Finding the pressure that gives NiB (Cmcm) a target Fermi velocity

The target is a Fermi velocity of 4.891 ×10⁵ m/s (within 0.010 ×10⁵ m/s) for NiB (Cmcm). Calculations with PBEsol in the unnamed plane-wave code locate the required pressure. Runs are available at 0, 3, 6, 9 and 12 GPa and at no intermediate values.

Starting from 0 GPa, the result is 4.780 ×10⁵ m/s. With the first run at an extreme setting falling short of the target, the search continues only toward the remaining side. At 3 GPa, the value is 4.835 ×10⁵ m/s.

Next comes 6 GPa, the setting closest to the linear estimate of about 6.1 GPa. It gives 4.888 ×10⁵ m/s. Since this matches the target of 4.891 ×10⁵ m/s within the tolerance, no further runs are needed.